# AlIn5P6 (P-4m2): pressure needed for a given minimum direct gap

At which pressure does the minimum direct gap of AlIn5P6 (P-4m2) reach 1.482 eV, within 0.020 eV? SCAN calculations in VASP answer this. The answer is limited to the computed settings, which are 0, 1.5, 3 and 6 GPa.

The first run, at 0 GPa, gives 1.326 eV.
A value below the target at the end of the range leaves only one direction open. The run with 3 GPa comes next and gives 1.550 eV.
A straight line through the last two runs reaches the target at about 2.1 GPa. The nearest available setting, 1.5 GPa, gives 1.441 eV.
The target of 1.482 eV lies between the results for 1.5 GPa and 3 GPa, which are neighbouring settings, but neither result is within the tolerance. The closest is 1.5 GPa, with 1.441 eV. A straight line between the two results reaches the target at about 2.1 GPa.